### Biaxial strain in the (0001) plane as a means of setting the mean nearest-neighbour distance of TiMoTe2S2 (P-6m2)

Using VASP 6.6.1 and PBE+D3(BJ), a series of runs was performed on TiMoTe2S2 (P-6m2) to locate the biaxial strain in the (0001) plane at which its mean nearest-neighbour distance equals 2.584 Å within 0.001 Å. Results can be obtained at -1.5, -0.75, 0, +0.75 and +1.5 %, but not at intermediate or further settings.

A first calculation at 0 % gives a value of 2.579 Å. The result up to this point is too low. Given that stretching a crystal usually moves its atoms apart, the setting +1.5 % is taken next, and it gives 2.589 Å.

A linear estimate from the last two results places the target near +0.75 %, so the next run is made at +0.75 %, yielding 2.584 Å. The result is within the tolerance, so no further runs are needed. The search required three runs in total.